HSE06@PBE calculations in GPAW are used to find the thickness of a film with (111) faces that gives Mg2Si (antifluorite) an electron affinity of 2.46 eV. A result within 0.01 eV counts as a match. The crystal structures had been relaxed with PBEsol before these calculations. No setting other than 7.3, 11, 14.6 and 18.3 Å is open for a run.

First run: 2.57 eV at 11 Å. The result is too high. With only one point, the direction is unknown. A second run at 18.3 Å gives 2.67 eV. The last step went the wrong way. The next run is at 7.3 Å, on the other side. It gives 2.46 eV. The result meets the target within the tolerance. No further runs are needed.

The following table collects the runs discussed above, from first to last.

| thickness (Å) | electron affinity (eV) |
|---|---|
| 11 | 2.57 |
| 18.3 | 2.67 |
| 7.3 | 2.46 |